# Step by step: setting the band gap of ScInAsCl (R3m) with the pressure

At which pressure does the band gap of ScInAsCl (R3m) reach 1.231 eV? We allow a tolerance of 0.020 eV and find the answer with rev-vdW-DF2 calculations in CP2K. Before we look for an answer, keep in mind that calculations can only be run at a fixed set of settings, namely 0, 2, 4 and 8 GPa.

As a starting point we choose 4 GPa, and the calculation gives 1.108 eV. This is too low. From one run alone we cannot tell which way to move, so a second run is made at 2 GPa. It gives 1.223 eV. This is within the tolerance, so we stop. In total the search needed two runs.